For SiSn3 (P-4m2), which strain along [110] under uniaxial stress brings the volume per atom to 30.645 Å³, within 0.007 Å³? We calculate it with GFN1-xTB, using tblite. Only -0.8, 0, +0.8 and +1.6 % are possible settings for a run here.

Run one, at +1.6 %: 30.746 Å³. The value so far is too high. Since stretching a crystal usually gives it more volume, the next setting to try is +0.8 %, and it gives 30.696 Å³. Fit a straight line to the last two results and the target lands at roughly −0.02 %. At 0 %, the nearest setting, we get 30.647 Å³. That is within the tolerance, so the search stops here.

Laid out in one table, in the order they were done, the runs look like this:

```
strain (%),volume per atom (Å³)
1.6,30.746
0.8,30.696
0,30.647
```